**Tuning the volume per atom of RhRe (P4/mmm) through the strain along [110] under uniaxial stress**

The task is to determine the strain along [110] under uniaxial stress that brings the volume per atom of RhRe (P4/mmm) to 13.893 Å³ ± 0.007 Å³, by calculations with PET-OMAD-S in UPET. The accessible settings are limited to -1, 0, +1 and +2 %.

Starting at 0 %, the calculation returns 13.939 Å³. The current result is too high, and stretching a crystal usually gives it more volume. This points to -1 % as the next setting. The run there gives 13.895 Å³. This is within the tolerance, and the search ends.